The aim is to find the biaxial strain in the (0001) plane that brings the band gap of Al2InN3 (P-3m1) to 1.971 eV, within a tolerance of 0.020 eV. The calculations are carried out with LDA in SIESTA. The crystal structures were relaxed beforehand with PBE. The accessible settings are limited to -2, -1, 0, +1 and +2 %, and the answer is therefore confined to these values.

The first run, at 0 %, gave 2.095 eV.

As the value is too high and the direction is not yet known, a second point was calculated at +1 %. The result was 1.961 eV.

The target is thus met within the tolerance, and the search concludes.

Interpolating between the runs, exactly 1.971 eV would be reached at about +0.93 %.